**Finding the pressure that gives TaC (rock salt) a chosen Fermi velocity**

For TaC (rock salt), the question is which pressure brings the Fermi velocity to 10.00 ×10⁵ m/s within 0.01 ×10⁵ m/s. Calculations with PBEsol in Quantum ESPRESSO 7.5 were used to find out. The calculations were limited to the settings 0, 2, 4, 6 and 8 GPa. Any answer therefore refers to one of these values rather than to a point in between.

The search began with a run at 0 GPa, giving 9.84 ×10⁵ m/s.
The first run used the setting at one end of the available range, and the value it gave was too low. This meant that only the settings on one side of it were left to try, so the next run used 4 GPa, which gave 9.92 ×10⁵ m/s.
A linear estimate based on the last two runs gives about 8.0 GPa. The nearest available setting is 8 GPa, and there the result is 10.00 ×10⁵ m/s.
The result is within the tolerance of the target, so the search finished after three runs.